Films that contain oxygen screened for electron affinity

We calculate the electron affinity of 10 films that contain oxygen one after the other with PBEsol in GPAW, until a value lies within 0.100 eV of 5.741 eV. The structures had been relaxed with r2SCAN before these calculations. For each candidate, the band gap is known from earlier calculations:

```
candidate	crystal structure	film	band gap (eV)
LaCuO2(11-20)	R-3m	9.6 Å	1.886
Cd2Sn3O8(110)	C2/m	10.9 Å	1.064
CdSeO4(100)	Pmn2_1	9.9 Å	2.098
ZnCdO2(11-20)	P3m1	5.1 Å	1.082
TiSiO4(010)	Cmmm	9.4 Å	0.497
GeO2(001)	P4_12_12	10.8 Å	2.263
HfSnO4(110)	I4_1md	9.6 Å	2.311
SiO2(001)	P4_12_12	8.9 Å	4.043
Ba2YNbO6(110)	Fm-3m	12.0 Å	2.555
HfO2(001)	Pbca	10.1 Å	3.245
```

Within films that contain oxygen, earlier results link a larger band gap to a smaller electron affinity in most cases. Candidates are chosen with this in mind.

1. The first candidate is HfSnO4(110), with an electron affinity of 5.606 eV.
2. The result falls short of the target. Moving to a smaller band gap, we take CdSeO4(100) (2.098 eV), which gives 5.654 eV.

With this result the crystal in question is found, after two runs.